### The share of Ba replaced by Ca at which Ba6NaLiN2 (P-6m2) reaches a given density of states near the Fermi level

The question here is what share of Ba replaced by Ca brings the density of states near the Fermi level of Ba6NaLiN2 (P-6m2) to 0.79 states/eV per atom, within 0.01 states/eV per atom. Runs with PBEsol in VASP are used to find it. The data set contains runs for 0, 16.7, 66.7, 83.3 and 100 %, and for no other settings.

Starting at 100 %, the calculation gives 0.55 states/eV per atom. The first run used a setting at one end of the available range, and its value came out too low. Only settings on one side of it remain, so the next run uses 66.7 %. It gives 0.68 states/eV per atom. A straight line through the last two runs reaches the target at about 39 %. The nearest available setting is 16.7 %, which gives 0.76 states/eV per atom. Since the last step did not go far enough, 0 % is tried next, and it gives 0.79 states/eV per atom. Since this falls within the tolerance, the search is complete.